Which of these 10 crystals that contain zirconium has a maximum zone-centre phonon frequency without LO shift of 756.3 cm⁻¹, within 20.0 cm⁻¹? I calculate the maximum zone-centre phonon frequency without LO shift one candidate at a time, with SevenNet-l3i5 in SevenNet.

Known mean nearest-neighbour distances of the candidates, from earlier calculations:

```
candidate	mean nearest-neighbour distance (Å)
Li4ZrS3O (Cmc2_1)	2.182
Zr4CuHg (P4/mmm)	2.999
ZrHfSiN3 (P3m1)	2.089
Zr3Co3Si2Ge (P-6)	2.529
Zr2Si2SO7 (Cm)	1.757
Zr2HfNbSe8 (Pmm2)	2.681
ZrHfNb2VN5 (Imm2)	2.164
CaSc2ZrO6 (I-42m)	2.132
Zr3Al3Ag2Pd (P-62m)	2.702
ZrSi2Ge2C (Imm2)	2.067
```

I rely on a trend seen in earlier results for crystals that contain zirconium: a larger mean nearest-neighbour distance usually means a lower maximum zone-centre phonon frequency without LO shift.

1. Zr3Co3Si2Ge comes first. It gives 364.6 cm⁻¹.
2. Below target. The next choice is ZrSi2Ge2C, with a smaller mean nearest-neighbour distance of 2.067 Å, giving 800.4 cm⁻¹.
3. A straight line through the last two results puts the target at a mean nearest-neighbour distance of about 2.114 Å. Of those left, CaSc2ZrO6 comes nearest, at 2.132 Å. It gives 747.8 cm⁻¹.

That matches 756.3 cm⁻¹, so the search ends here.